Among 13 crystals of four elements, the one with a maximum zone-centre phonon frequency without LO shift of 755.2 cm⁻¹, within 30.0 cm⁻¹, is sought. The maximum zone-centre phonon frequency without LO shift is calculated for one candidate at a time with SevenNet-0 in SevenNet 0.13.0.

Earlier calculations provide the mean nearest-neighbour distance of every candidate, as summarised in the table below.

```
candidate           mean nearest-neighbour distance (Å)
Y4ZnN4O (P-43m)                                    2.06
RbTlSnF6 (P3m1)                                    2.23
La2HfFeS6 (Fm-3m)                                  2.47
LiLaSn2O6 (I-42m)                                  2.15
Sc3MnBC3 (Cm)                                      1.90
K2TaVS6 (P4/mmm)                                   2.56
MnFeNi9Pt (Amm2)                                   2.47
Fe2CoNiB2 (Cm)                                     2.04
Ti3TaCN3 (P-6m2)                                   2.07
BaCuOF (P4/nmm)                                    2.42
Mg2HfNbO6 (P4/mmm)                                 2.16
Al2InB3N6 (P3m1)                                   1.67
BaHf2PbO6 (Pmm2)                                   2.20
```

In earlier results for crystals of four elements, the mean nearest-neighbour distance and the maximum zone-centre phonon frequency without LO shift mostly change in opposite directions. This relation, limited to crystals of four elements, served as a guide in the search.

1. For Sc3MnBC3, the first candidate, the maximum zone-centre phonon frequency without LO shift is calculated to be 1021.9 cm⁻¹.
2. As the value exceeds the target, a candidate with a larger mean nearest-neighbour distance is chosen, namely LiLaSn2O6 (2.15 Å), which yields 747.2 cm⁻¹.

As this value lies within the tolerance of the target, the search among the crystals was concluded with this candidate.